# The density of crystals that contain magnesium: a screening study

Which of 9 crystals that contain magnesium has a density of 1.9 g/cm³, within 0.2 g/cm³? We calculate the density with PBEsol in SIESTA 5.4.2, one candidate at a time.

The table gives the known mean atomic mass of every candidate.

```
candidate       structure  mean atomic mass (u)
Mg3Cd2Se2S3           R3m                  55.2
MgGeO3                 Cm                  29.0
Y3Mg2Al             P-3m1                  57.1
MgPb                 C2/m                 115.8
MgPtSb       half-Heusler                 113.7
MgCdHg2Se4           Pmm2                 106.7
MgGaInSnN4             Pm                  47.9
MgS              wurtzite                  28.2
MgZnTe2               R3m                  86.2
```

The choice is guided by earlier results for crystals that contain magnesium, in which a higher mean atomic mass mostly goes with a higher density.

1. Starting with MgPb, we obtain 7.4 g/cm³.
2. Because the last result is too high, the next choice is MgGeO3, a crystal with a lower mean atomic mass (29.0 u). It gives 4.4 g/cm³.
3. The result is too high. Going to a lower mean atomic mass leads us to MgS (mean atomic mass 28.2 u), with a result of 2.0 g/cm³.

With this result inside the tolerance, the search stops here, after three runs.